Finding a wanted Fermi velocity among crystals of space group Immm

Target: a Fermi velocity of 5.06 ×10⁵ m/s, within 0.10 ×10⁵ m/s, among 10 crystals of space group Immm. Candidates are computed in turn with PBE in CP2K 2026.2. The geometries used here were relaxed with PBEsol beforehand.

Already known for all candidates is the mean atomic mass:

```
candidate  mean atomic mass (u)
Ni2Pd                     74.60
MnFe2Co                   56.39
Fe2Ni                     56.79
NiCu2                     61.93
VNi2                      56.11
Pt2Mo                    162.04
InBi                     161.90
PtRu2                    132.41
TiTaSi2                   71.25
Ni2Mo                     71.11
```

The choice is guided by earlier results for crystals of space group Immm: a higher mean atomic mass has mostly come with a higher Fermi velocity. The search starts with MnFe2Co, which gives 3.09 ×10⁵ m/s. To go up, the next choice is Ni2Pd, whose mean atomic mass of 74.60 u is higher. It gives 2.59 ×10⁵ m/s. The result for Ni2Pd moved away from the target, against the rule of thumb, so mean atomic mass is not all that counts. The search goes on. Since the result falls short of the target, the next candidate is chosen with a higher mean atomic mass. This is InBi, with a mean atomic mass of 161.90 u, and its calculation yields 11.79 ×10⁵ m/s. This is too high. The next candidate should have a lower mean atomic mass. PtRu2, at 132.41 u, gives 5.11 ×10⁵ m/s. With this result the search has found its crystal, after four runs.